Tuning the mean nearest-neighbour distance of Mg2Zn5O7 (R3m) by biaxial strain in the (10-10) plane

Search over biaxial strain in the (10-10) plane for Mg2Zn5O7 (R3m). Target mean nearest-neighbour distance: 1.976 Å within 0.001 Å. Each run is a PBEsol calculation in VASP. The choice is limited to -0.5, 0, +0.5 and +1 %. Runs at other settings are not possible.

Run 1, at 0 %: 1.973 Å.

Stretching a crystal usually moves its atoms apart. The value so far is too low. So +0.5 % is tried next. It gives 1.976 Å.

This is within the tolerance. The search ends here.